# A target effective electron mass among crystals that contain barium

The workflow calculates the effective electron mass of 11 crystals that contain barium, one at a time. It stops when a result lies within 0.010 mₑ of 0.522 mₑ. The calculations use LDA in FLEUR MaX-R8.1. The crystal structures were relaxed beforehand with PBEsol.

For each candidate, the band gap is already known from earlier calculations. The table shows these values.

| candidate | structure | band gap (eV) |
|---|---|---|
| BaSrZrTiO6 | F-43m | 2.358 |
| BaNa2S2 | P-3m1 | 2.816 |
| Ba2TiPbO6 | Fm-3m | 1.566 |
| BaS | rock salt | 1.972 |
| BaLiBi | P-6m2 | 0.319 |
| BaSr3F8 | Pm-3m | 6.308 |
| Ba2AlSbO6 | Fm-3m | 1.494 |
| K3BaSe2Cl | P4/mmm | 0.852 |
| BaHgF4 | R-3m | 2.164 |
| BaCl2 | fluorite | 5.273 |
| Ba3Te2Se | P-6m2 | 1.682 |

In earlier results for crystals that contain barium, the band gap and the effective electron mass mostly rise together. Candidates with a larger band gap are therefore expected to have a larger effective electron mass. This guides the choice. The search starts with BaSrZrTiO6. The result is 0.579 mₑ. This result is too high. The next candidate therefore has a smaller band gap. It is Ba3Te2Se, with a band gap of 1.682 eV. Its result is 0.523 mₑ. The sought crystal has been found. No further candidates are checked.